From a set of 15 crystals of space group P-4m2, a crystal with a band gap of 1.296 eV, within 0.090 eV, is to be found. For this, revPBE calculations in GPAW 26.7.0 are carried out on one candidate after another. Structural relaxation had been performed separately, with PBE, before the values reported here were computed. The following table lists the candidates with their previously known mean atomic mass.

```json
[
  {"candidate": "ZrHfO4", "mean atomic mass (u)": 55.62},
  {"candidate": "Zr3HfSe8", "mean atomic mass (u)": 90.33},
  {"candidate": "Fe3Co3Pt2", "mean atomic mass (u)": 91.81},
  {"candidate": "InAuSb2", "mean atomic mass (u)": 138.83},
  {"candidate": "Sc2Cu3Ru3C2", "mean atomic mass (u)": 60.78},
  {"candidate": "Zr3HfS8", "mean atomic mass (u)": 59.05},
  {"candidate": "GaAlSb2", "mean atomic mass (u)": 85.06},
  {"candidate": "Zn2SeS", "mean atomic mass (u)": 60.45},
  {"candidate": "InAlSb2", "mean atomic mass (u)": 96.33},
  {"candidate": "HfSn3O8", "mean atomic mass (u)": 55.22},
  {"candidate": "Al4Sb3As", "mean atomic mass (u)": 68.52},
  {"candidate": "HfSiO4", "mean atomic mass (u)": 45.10},
  {"candidate": "Ga4BiP3", "mean atomic mass (u)": 72.60},
  {"candidate": "InBAs2", "mean atomic mass (u)": 68.87},
  {"candidate": "Ga4BiSb3", "mean atomic mass (u)": 106.64}
]
```

In earlier results for crystals of space group P-4m2, the mean atomic masses and band gaps mostly move in opposite directions: a higher mean atomic mass goes with a smaller band gap. The search draws on this.

1. The first candidate is Sc2Cu3Ru3C2, with a calculated band gap of 0.000 eV.
2. The result lies below the target. Moving to a lower mean atomic mass, the next candidate is HfSiO4 (45.10 u), which gives 2.308 eV.
3. Joining the last two results by a straight line places the target near a mean atomic mass of 51.98 u. Among the candidates left, HfSn3O8 (55.22 u) is the closest, and its calculation yields 1.248 eV.

This satisfies the tolerance, so the crystal is the one sought. The search required three runs in total.